# Finding the thickness of a film with (010) faces at which ZnCd3Se2S2 (Cm) reaches a chosen electron affinity

This part asks at which thickness of a film with (010) faces the electron affinity of ZnCd3Se2S2 (Cm) comes to 3.990 eV, with a tolerance of 0.030 eV. To answer this, calculations were run with PBEsol in Quantum ESPRESSO. Calculations can only be carried out at the following settings: 4.1, 6.2, 8.3 and 10.3 Å.

At 8.3 Å, the first calculation gives 4.156 eV. This is too high, and one run alone does not show which way to go, so a second run is made at 10.3 Å. It gives 4.239 eV.

Because the last step was in the wrong direction, 6.2 Å, on the opposite side, is tried next. It gives 3.983 eV. This result is close enough to the target of 3.990 eV, and the search stops after three runs.

All of these runs are collected in the following table, in the order they were carried out.

```
thickness (Å)  electron affinity (eV)
8.3                             4.156
10.3                            4.239
6.2                             3.983
```